Among 8 crystals that contain aluminium, one is sought whose quasiparticle mass enhancement is 1.13, within 0.01. Each candidate is calculated in turn, using PBEsol+DMFT in w2dynamics 1.1.5 on the bands of Quantum ESPRESSO 7.5. These calculations start from structures relaxed with r2SCAN. The calculations assume a paramagnet at 600 K.

The following table collects known values. It lists the maximum lasting d-shell moment of each candidate, as found in earlier calculations.

\begin{tabular}{lrr}
\hline
candidate & structure & max. lasting moment of a d shell (μB) \\
\hline
V6AlSn & Pm-3 & 0.44 \\
AlIrWMo & Pmmm & 0.08 \\
Al2RhIr & Heusler & 0.04 \\
TiAlN2 & P4/mmm & 0.12 \\
V2Al & I4/mmm & 0.28 \\
HfNbAlN3 & P3m1 & 0.11 \\
Nb2Al3Ir & P6\_3/mmc & 0.09 \\
Al2W5Mo & P-4m2 & 0.03 \\
\hline
\end{tabular}

For crystals that contain aluminium, a larger maximum lasting d-shell moment mostly goes with a larger quasiparticle mass enhancement. The search uses this as a guide.

The search begins with Al2RhIr, which gives 1.05. This is too low. So the next candidate should have a larger maximum lasting d-shell moment. It is HfNbAlN3, with a maximum lasting d-shell moment of 0.11 μB. It gives 1.09. Since this is too low, TiAlN2 is chosen next. Its maximum lasting d-shell moment, 0.12 μB, is larger. It gives 1.25. The wanted maximum lasting d-shell moment lies between 0.11 μB and 0.12 μB, judging by the results and the rule that guided the search. No untried candidate falls in this range. The search therefore ends here, after three runs. The closest value was 1.09, for HfNbAlN3.